## Ionisation energy among films that contain gallium

The aim is to find, among 10 films that contain gallium, one with an ionisation energy of 5.9 eV within 0.1 eV. Candidates are calculated one after the other with vdW-DF-cx in SIESTA 5.4.2. The crystal structures were relaxed beforehand with PBE.

The table below lists the band gap of each candidate from earlier calculations.

```
candidate        crystal structure                     film  band gap (eV)
Ga3InN4(10-10)                   –  11 Å, In at the surface          0.427
GaN(10-10)                       –  11 Å, Ga at the surface          1.490
GaInSb2(11-20)                P3m1                    4.5 Å          1.397
Ga3AsP2(11-20)                P3m1                    5.9 Å          0.432
GaIn3Sb4(010)                   Cm                    9.2 Å          0.712
ScGa3N4(10-10)                   –  11 Å, Sc at the surface          1.483
Ga3AlN4(10-10)                   –  11 Å, Al at the surface          1.617
Al3Ga2N5(11-20)                  –   8 Å, Ga at the surface          2.358
Ga2InAs3(11-20)               P3m1                    4.2 Å          1.626
Ga2SbAs(010)                Pmc2_1                   14.6 Å          0.243
```

Since earlier results for films that contain gallium mostly pair a larger band gap with a higher ionisation energy, the candidates are chosen accordingly. For the first candidate, GaIn3Sb4(010), the ionisation energy comes out as 4.5 eV. This lies below the target. With its larger band gap of 1.626 eV, Ga2InAs3(11-20) is calculated next and gives 5.2 eV. This is too low, so a crystal with a larger band gap is next: Al3Ga2N5(11-20), with a band gap of 2.358 eV. It gives 5.9 eV. This crystal satisfies the tolerance and is the one looked for, and the search concludes after three runs.